Choosing the strain along [100] under uniaxial stress for a set volume per atom in Ge5Pb (C2/m)

The task is to find the strain along [100] under uniaxial stress at which Ge5Pb (C2/m) has a volume per atom of 26.02 Å³, within 0.03 Å³. The calculations use PBEsol in VASP. Results can be obtained at -1.5, 0, +1.5 and +3 % only.

The first run is at 0 % and gives 25.68 Å³.

So far the value is too low. It is known that stretching a crystal usually gives it more volume. This points to +1.5 % as the next setting. The result is 25.85 Å³.

A linear estimate from the last two runs puts the target at about +3.0 %. The closest setting on offer is +3 %. It gives 26.01 Å³.

The result is close enough to the target. No further runs are needed.